Which of 12 crystals of space group Cm that contain selenium has a minimum direct gap of 1.5 eV, within 0.1 eV? The minimum direct gap is calculated with PBEsol in Quantum ESPRESSO for one candidate at a time. The following table gives the known mean atomic mass of every candidate.

```
candidate    mean atomic mass (u)
La4SeS3O4                   66.23
Cd3PbTe2Se2                119.70
Mg2ZnHgSe4                  78.81
Mg4TeSe2S                   51.85
Hg3PbTe2Se2                152.76
Zn3PbTe2Se2                102.06
Mg5PbSe4S2                  59.06
ZnCd2Se2S                   80.03
Zn5PbSe4S2                  76.18
Mg6TeSe2S3                  43.96
Cs6ZnSnSe6                 103.96
Cd3SeS2                     80.05
```

Among crystals of space group Cm that contain selenium, a higher mean atomic mass mostly goes with a smaller value of minimum direct gap, according to earlier results. The search makes use of this. First, Mg6TeSe2S3 is calculated, giving a minimum direct gap of 2.0 eV. To bring the value down, the next candidate is Zn5PbSe4S2, with a higher mean atomic mass of 76.18 u. Its result is 1.5 eV. This crystal matches the target 1.5 eV, so the search stops here after two runs.